Suppose we need Pd (fcc) with a mean nearest-neighbour distance of 2.7318 Å, within 0.0007 Å. Which thickness of a film with (001) faces achieves this? Calculations with PBEsol in GPAW 26.7.0 will tell. Calculations are available only at the following settings: 3.9, 9.7, 15.5 and 21.3 Å.

A first calculation at 9.7 Å returns 2.7240 Å. The value is too low, but one result does not show the direction. A second run at 21.3 Å gives 2.7336 Å.

Since the target falls between the values at 9.7 Å and 21.3 Å, the next run is at 15.5 Å, between the two. The result is 2.7318 Å. Here the result meets the target within the tolerance, and the search is complete after three runs.